# Dependence of the mean nearest-neighbour distance of Zn7SeS6 (Imm2) on biaxial strain in the (001) plane

The task is to locate the biaxial strain in the (001) plane for which the mean nearest-neighbour distance of Zn7SeS6 (Imm2) equals 2.3376 Å, with a tolerance of 0.0006 Å. All runs use r2SCAN in VASP. Calculations are available only at -1.5, -1, -0.5 and 0 %, so the question can be answered only for these settings.

For the first run, at -1.5 %, the value obtained is 2.3299 Å. It is known that stretching a crystal usually moves its atoms apart. With the current value too low, the search therefore continues at -1 %, where the result is 2.3330 Å. The direction of the last step was correct, but the target was not reached. Continuing to 0 % gives 2.3391 Å. The runs at -1 % and 0 % fall on either side of the target. A run at -0.5 %, between them, gives 2.3359 Å. The target 2.3376 Å falls between the results for -0.5 % and 0 %, which are adjacent settings. Both miss the tolerance. Closest: 0 %, at 2.3391 Å. A straight line between the two results crosses the target near -0.23 %.